Searching among crystals of space group Cm for a set value of Young's modulus

The question is which of 12 crystals of space group Cm has a Young's modulus of 84.10 GPa, within 10.00 GPa. The Young's modulus is calculated one candidate at a time with MACE-MPA-0 in MACE. The table below gives the volume per atom of each candidate, taken from earlier calculations.

| candidate | volume per atom (Å³) |
|---|---|
| FeCoB | 8.83 |
| AlGa2Sb3As4P2 | 24.69 |
| WMo2Si5Ge | 13.82 |
| ScBSb2 | 21.79 |
| Zr2Sn2SeS7 | 24.65 |
| ScAlGaIn3N6 | 14.07 |
| Zn4Cd2Se3S3 | 23.85 |
| Al3InCd2O8 | 11.76 |
| Li3AlGaInO6 | 9.67 |
| HfTa3NbC5 | 11.99 |
| TaW2Si5Ge | 14.06 |
| Al6AsP5 | 21.43 |

For crystals of space group Cm, earlier results link the volume per atom and the Young's modulus. Where the volume per atom is larger, the Young's modulus is mostly lower. This guides the selection.

The first candidate is Al3InCd2O8. Its Young's modulus comes out as 127.43 GPa. This is too high. A crystal with a larger volume per atom is next: WMo2Si5Ge, with 13.82 Å³. It gives 425.67 GPa. The result for WMo2Si5Ge moved away from the target, against the rule of thumb. So volume per atom is not all that counts. Since the value exceeded the target, AlGa2Sb3As4P2, with a larger volume per atom of 24.69 Å³, was calculated next, yielding 55.40 GPa. A straight line through the last two results puts the target at a volume per atom of about 23.85 Å³. Of the crystals left, Zn4Cd2Se3S3 comes nearest with 23.85 Å³, and it gives 58.32 GPa. Too low, so we move to a smaller volume per atom. The candidate is ScBSb2, at 21.79 Å³. The calculation yields 55.21 GPa. Contrary to expectation, ScBSb2 moved the result away from the target. The volume per atom is only a rough guide. To raise the result, the next candidate is Al6AsP5, whose volume per atom of 21.43 Å³ is smaller. It gives 80.65 GPa. This crystal fulfils the target of 84.10 GPa. The search is complete.